Finding the pressure that gives Zr3TiS8 (Amm2) a desired mean nearest-neighbour distance

At which pressure does the mean nearest-neighbour distance of Zr3TiS8 (Amm2) come to 2.509 Å, within 0.001 Å? We settle this by calculations with optB88-vdW in SIESTA 5.4.2. Calculations are available only at the following settings: 0, 1.5, 3 and 4.5 GPa.

A first calculation at 0 GPa yields 2.515 Å.

The value so far is too high. Since pressure usually brings the atoms closer together, the next setting to try is 1.5 GPa, which gives 2.509 Å. This is within the tolerance, so 1.5 GPa, with 2.509 Å, answers the question after two runs.